**Identifying, among crystals that contain tellurium, a crystal with the required density**

The question is which of 10 crystals that contain tellurium has a density of 7.07 g/cm³, to within 0.10 g/cm³. The density is calculated for one candidate at a time with GPAW at the PBEsol level.

For each candidate, the mean atomic mass is available beforehand, as shown below.

| candidate | mean atomic mass (u) |
|---|---|
| Zn2CdHgTe4 (P3m1) | 119.3 |
| Ge3Te2Se (I4/mmm) | 92.0 |
| Mg2Cd2Te2SeS (Pmm2) | 80.0 |
| CoPb2TeSe2 (P3m1) | 126.5 |
| TlBiTeSe (R3m) | 155.0 |
| TiBeTeC (R3m) | 49.1 |
| ZnBeTe2 (P-4m2) | 82.4 |
| NaAuB2Te4 (I422) | 94.0 |
| Ge3Sn2Te3S2 (Cm) | 90.2 |
| TaCu3Te4 (P-43m) | 110.2 |

Which candidate to try is decided with reference to crystals that contain tellurium, for which earlier work shows that a higher mean atomic mass is mostly accompanied by a higher density.

First in line is TaCu3Te4, with a calculated density of 7.28 g/cm³. Being too high, the result points towards a lower mean atomic mass. The choice falls on NaAuB2Te4 (94.0 u), which gives 7.06 g/cm³. This is the crystal that was looked for, and no further candidates need be examined.